# Search over pressure for a given Debye temperature of BaO (rock salt)

Using VASP 6.6.1 with PBEsol, a series of runs is made to locate the pressure at which the Debye temperature of BaO (rock salt) matches 303 K to within 1 K. It should be borne in mind that the workflow permits runs at 0, 1.5, 3 and 6 GPa alone.

The first run, at 0 GPa, gives 299 K. Next is 3 GPa, which gives 307 K. It was chosen because the first run, at an extreme of the range, gave a value below the target, so only one side of the range was left to search. The last two points, joined by a straight line, meet the target at around 1.5 GPa. Taking the nearest available setting, 1.5 GPa, the result is 303 K. This falls within tolerance, so the search is complete after three runs.

The table below gives each of the runs described above, in the order in which they were completed.

| pressure (GPa) | elastic Debye temperature (K) |
|---|---|
| 0 | 299 |
| 3 | 307 |
| 1.5 | 303 |